### Finding the right minimum direct gap among crystals of three elements

Which of 12 crystals of three elements has a minimum direct gap of 0.54 eV, to within 0.10 eV? To find out, the minimum direct gap is calculated for one candidate at a time with PBE+D3(BJ) in GPAW. The structures used here come from an earlier relaxation with PBEsol, a different method from the one used for the values. What we do know beforehand is the mean atomic mass of every candidate, as follows.

```
candidate  structure  mean atomic mass (u)
Al3AsP2         Imm2                    36
Ca2NCl         P-3m1                    32
Al2In5N7          C2                    52
NaZnP         P6_3mc                    40
LiNO3           R-3c                    14
AlPO4         P3_121                    20
ZnCdSe2          R3m                    84
NaNO3           R-3c                    17
Si3Ge3N8          R3                    30
Al4GaP5           Cm                    33
AlGaS3            Cm                    39
MgSiN2         I-42d                    20
```

For crystals of three elements, past results indicate that the mean atomic mass and the minimum direct gap tend to move in opposite directions. A higher mean atomic mass therefore points to a smaller minimum direct gap, which informs the next choice.

The search opens with LiNO3, and the result is 3.45 eV. The last result is too high. Going to a higher mean atomic mass means Al2In5N7, with 52 u, and its result is 0.59 eV. That settles it: this is the crystal that meets the target of 0.54 eV.